Reaching a target mean nearest-neighbour distance for NiCu8Ag6Pt (Pm) by adjusting the biaxial strain in the (010) plane

Here is our question. At which biaxial strain in the (010) plane does the mean nearest-neighbour distance of NiCu8Ag6Pt (Pm) reach 2.5406 Å, within 0.0040 Å? We answer it with PBEsol calculations in the unnamed code. Keep in mind that only a few settings are available. They are -2.4, -1.2, 0, +1.2 and +2.4 %.

At 0 %, the first calculation yields 2.5707 Å.

The current value is too high. Here the physics helps, since stretching a crystal usually moves its atoms apart. The next setting is therefore −1.2 %. It gives 2.5516 Å.

From the last two runs, a linear estimate gives about −1.9 %. The nearest available setting is −2.4 %. It yields 2.5305 Å.

The settings −2.4 % and −1.2 % are neighbours. The target of 2.5406 Å lies between their results. Neither result is within the tolerance, though. The closer one is −2.4 %, with 2.5305 Å. A straight line between the two results reaches the target at about −1.8 %.